Runs with r2SCAN in VASP 6.6.1 determine the biaxial strain in the (001) plane at which Ag6AuPd (P4/mmm) has a mean nearest-neighbour distance of 2.838 Å, within 0.003 Å. Runs are possible at -2.4, -1.6, -0.8 and 0 % only.

At 0 %, the first calculation gives 2.868 Å. The current value is too high. It is known that stretching a crystal usually moves its atoms apart. This points the search to −0.8 %, and the run there gives 2.863 Å. The last step moved the right way but not far enough, so the next run goes further, to −1.6 %. It gives 2.840 Å. With this result inside the tolerance, the search concludes after three runs.